Effective electron mass among crystals of three elements

Which of 9 crystals of three elements has an effective electron mass of 0.135 mₑ, within a tolerance of 0.030 mₑ? To answer this, the effective electron mass is computed for each candidate in turn with PBEsol in the unnamed plane-wave code.

Previous calculations have established the band gap of each candidate, and these values are summarized in the table.

```
candidate  structure  band gap (eV)
Hf3Si3N8         P-6           2.29
B3As2N        Cmc2_1           1.63
AlGa4As5         R3m           0.59
BaReF6          R-3m           1.59
AlAuS2         I-42d           0.72
Au4SO          P-43m           1.09
Ba4Cl3F5          Pm           5.64
Mg2Zn3Se5        R3m           1.50
SiGe5N8           Pm           2.47
```

Among crystals of three elements, previous calculations indicate that a larger band gap generally accompanies a larger effective electron mass. The search is directed accordingly.

The first calculation concerns B3As2N and yields an effective electron mass of 0.361 mₑ. This result is too high, so a crystal with a smaller band gap is taken next: Mg2Zn3Se5, whose band gap is 1.50 eV. It gives 0.124 mₑ. With this value the search is complete, as this crystal meets the requirement.